## Pressure and the mean nearest-neighbour distance of Si3Ge4Sn2C (R3m)

For Si3Ge4Sn2C (R3m), which pressure gives a mean nearest-neighbour distance of 2.339 Å within 0.003 Å? Calculations with GFN1-xTB in tblite 0.8.0 decide. Runs can be made only at 0, 2, 4 and 6 GPa.

Starting at 0 GPa: 2.395 Å. The value is too high. Given that pressure usually brings the atoms closer together, the appropriate next setting is 4 GPa. The run with 4 GPa gives 2.353 Å. Estimate (straight line, last two runs): 5.3 GPa. Available setting closest to it: 6 GPa, with 2.339 Å. The result lies within the tolerance around the target 2.339 Å. The search stops after three runs.